Among 9 crystals that contain silicon, we look for a band gap of 5.2 eV with a tolerance of 0.2 eV. The band gap of each candidate is calculated with HSE03 in VASP 6.6.1, one at a time. The structures used here are not relaxed with the same method. They were relaxed earlier with PBE.

The following table shows each candidate with its known mean atomic mass.

\begin{tabular}{lr}
\hline
candidate & mean atomic mass (u) \\
\hline
TiSiC2 (P3m1) & 25 \\
ZrSi2C3 (P6\_3mc) & 31 \\
HfSiO4 (I4\_1/amd) & 45 \\
SiGe (Pmma) & 50 \\
SiO2 (P3\_121) & 20 \\
ZrSi2SnO8 (Cm) & 33 \\
SiGe (Imm2) & 50 \\
HfTiSi2O8 (Cmmm) & 34 \\
Si5GeN8 (Pm) & 23 \\
\hline
\end{tabular}

Among crystals that contain silicon, a higher mean atomic mass mostly goes with a smaller band gap, as earlier results show. We use this to choose among the candidates.

The first candidate is HfTiSi2O8. Its band gap comes out as 2.6 eV.

The value is short of the target, so a crystal with a lower mean atomic mass comes next. For Si5GeN8, with 23 u, the result is 5.2 eV.

The result lies within the tolerance around the target, which makes this crystal the answer to the search.